I used LDA in CP2K 2026.2 to find which of 8 crystals that contain nitrogen reaches a band gap of 1.214 eV. The tolerance was 0.100 eV, and each run covered one candidate. The structures were not relaxed with the method used here. That step was done with r2SCAN. This table lists the known mean atomic mass of every candidate.

| candidate | structure | mean atomic mass (u) |
|---|---|---|
| YGaIn2N4 | Pm | 55.5 |
| Si3Ge3N8 | Pm | 29.6 |
| InAlN2 | Cm | 42.5 |
| Sc2GaIn2N5 | C2/m | 45.9 |
| AlIn3N4 | Pm | 53.4 |
| Zr3CN2 | P6_3/mmc | 52.3 |
| AlGa4As4N | R3m | 62.0 |
| Al2BN3 | P3m1 | 17.8 |

For crystals that contain nitrogen, earlier results link the two properties in opposite directions. Those with a higher mean atomic mass mostly have a smaller band gap. I picked candidates on that basis.

The search began with YGaIn2N4. That gives 0.630 eV.

The value is too low. Next came Zr3CN2, with a lower mean atomic mass of 52.3 u. That gives 0.000 eV.

The rule of thumb doesn't hold for Zr3CN2. Its result moved away from the target, so mean atomic mass is not the whole story. The next candidate, InAlN2, has a lower mean atomic mass, namely 42.5 u, since the last result was too low. Its value is 1.252 eV.

That matches the target of 1.214 eV. The search ends with this crystal, after three runs.